A search of crystals that contain oxygen for a given band gap

Which of 10 crystals that contain oxygen has a band gap of 3.9 eV, within 0.2 eV? To find out, the band gap was calculated for one candidate after another with r2SCAN+D3(BJ) in the unnamed plane-wave code. For each of the candidates, the formation energy is known from previous calculations. These values are given below.

\begin{tabular}{lrr}
\hline
candidate & structure & formation energy (eV/atom) \\
\hline
Y5In3O12 & P1 & -3.1144 \\
TiSiO4 & P-6m2 & -3.0696 \\
Cd3Sn5O8 & P4mm & -1.1087 \\
BaSnSeO2 & P4/mmm & -1.6954 \\
AgNO2 & Imm2 & -0.1549 \\
Ti3SnO8 & Immm & -2.9580 \\
TiO2 & P3\_221 & -3.1582 \\
H2SeC10O2F4 & P-1 & -0.4565 \\
LuSbO4 & I4\_1/a & -2.5952 \\
Sr2ZrTiO6 & I4/m & -3.5631 \\
\hline
\end{tabular}

In earlier results for crystals that contain oxygen, the formation energy and the band gap mostly move in opposite directions, with a higher formation energy going with a smaller band gap, and this guided the choice.

The search started with LuSbO4, giving a band gap of 3.1 eV. As this is too low, a crystal with a lower formation energy was needed, and TiO2, at -3.1582 eV/atom, gives 3.9 eV. This is close enough to 3.9 eV to meet the tolerance, so this crystal is the one that was wanted.